We want to find, among 11 crystals of four elements, a crystal with a bulk modulus of 50 GPa, allowing 6 GPa either way. The bulk modulus is calculated one candidate after another with PET-OMAD-S in UPET. From earlier calculations we have the mean nearest-neighbour distance for each candidate. These values are shown below.

| candidate | structure | mean nearest-neighbour distance (Å) |
|---|---|---|
| MgPb2TeSe2 | Immm | 2.9235 |
| Li2HfMoO6 | R3 | 1.9357 |
| Al2Ga2InP5 | Imm2 | 2.3831 |
| Ge4Te2SeS | C2/m | 2.7751 |
| ZnCdHgTe3 | P3m1 | 2.7230 |
| ScNbSi2Te8 | Cm | 2.6949 |
| Mg2Zn3SeS4 | R3m | 2.3548 |
| Ga5InAs3P3 | Cm | 2.4013 |
| ZrNiRuSi2 | I-4m2 | 2.4326 |
| SrCaAsI | Pmm2 | 2.9129 |
| Hf3Ti2TaN6 | C2/m | 2.1759 |

For crystals of four elements, earlier results indicate that mean nearest-neighbour distance and bulk modulus mostly run against each other. A larger mean nearest-neighbour distance tends to mean a smaller value of bulk modulus, and we let this steer the search.

Beginning with Ga5InAs3P3, we find 68 GPa. This is too high, so we turn to a crystal with a larger mean nearest-neighbour distance: ZrNiRuSi2, whose mean nearest-neighbour distance is 2.4326 Å. It gives 181 GPa. Contrary to our rule of thumb, ZrNiRuSi2 takes us further from the target. Clearly the mean nearest-neighbour distance does not decide everything, and the search goes on. We are above the target and therefore move to a larger mean nearest-neighbour distance. For MgPb2TeSe2, at 2.9235 Å, we find 49 GPa. We have therefore found the crystal we were looking for, after three runs in total.